Here we have 10 crystals of three elements, and we want the one whose bulk modulus is 36 GPa, within 1 GPa. We'll compute bulk modulus candidate by candidate with r2SCAN+rVV10 in the unnamed code.

The table below collects the volume per atom of the candidates, as found in earlier calculations.

| candidate | structure | volume per atom (Å³) |
|---|---|---|
| ZrPtSe4 | P2/m | 23.50 |
| WPbO4 | I4_1/a | 14.78 |
| CsAuO | I4/mmm | 26.04 |
| MoSeS | R3m | 19.28 |
| WMo3S8 | P-6m2 | 18.08 |
| SnPbTe2 | P4/mmm | 33.00 |
| Ca4P2O | I4/mmm | 21.42 |
| HfPt3Se8 | C2/m | 23.07 |
| ZnCoS2 | P-4m2 | 18.82 |
| HfPdS4 | P2/m | 20.47 |

In crystals of three elements, the trend from earlier results is that the bulk modulus is mostly lower where the volume per atom is larger. We'll let that guide the choice. Our first calculation is for Ca4P2O, and it gives 68 GPa. Since the result is above the target, we pick CsAuO with its larger volume per atom of 26.04 Å³. That gives 30 GPa. A straight line through the last two results puts the target at a volume per atom of about 25.31 Å³. The closest remaining candidate is ZrPtSe4, at 23.50 Å³, and it gives 35 GPa. So the search stops here: this crystal is the one, found after three runs.